**Locating a wanted density among crystals of space group Pmma**

Calculations with PBE in VASP 6.6.1 are used to search 12 crystals of space group Pmma for one whose density comes to 2.4 g/cm³, allowing a deviation of 0.3 g/cm³, with one candidate calculated at a time. Already known for each candidate is the mean atomic mass, which the following table lists.

\begin{tabular}{lr}
\hline
candidate & mean atomic mass (u) \\
\hline
InAgO2 & 63.67 \\
SiGe & 50.36 \\
CoAg & 83.40 \\
SiGeO4 & 27.45 \\
TiPtSi2 & 74.78 \\
Si3Sn & 50.74 \\
InAu3O2 & 122.95 \\
InCu3O2 & 56.24 \\
NaLaZr2O6 & 44.03 \\
HfPtSi2 & 107.44 \\
AgMo & 101.91 \\
ZrPtSi2 & 85.62 \\
\hline
\end{tabular}

Among crystals of space group Pmma, a higher mean atomic mass has mostly gone together with a higher density in earlier results, which provides a guide for the search.

For the first candidate, ZrPtSi2, the result is 8.5 g/cm³. With the value too high, the next choice is SiGeO4, which has a lower mean atomic mass of 27.45 u and gives 2.4 g/cm³. The search therefore ends with this crystal, which matches the target of 2.4 g/cm³ after two runs.